The question here is which biaxial strain in the (001) plane gives ZnO (rock salt) a density of 6.993 g/cm³, to within 0.009 g/cm³. Calculations with PBEsol, run in VASP, are used to answer it. Calculations are available only at the following settings: -1.6, -0.8, 0, +0.8 and +1.6 %.

The first run, at 0 %, gives 6.923 g/cm³.

The present result is too low, and stretching a crystal usually lowers its density. This points to -0.8 % as the next setting. There the value comes out at 6.967 g/cm³.

A straight line through the last two runs reaches the target at about -1.27 %. The nearest available setting is -1.6 %, which gives 7.010 g/cm³.

No available setting meets the target. The neighbouring settings -1.6 % and -0.8 % give results on either side of 6.993 g/cm³, yet both fall outside the tolerance. Of the two, -1.6 % comes closest at 7.010 g/cm³, and linear interpolation places the target at about -1.28 %.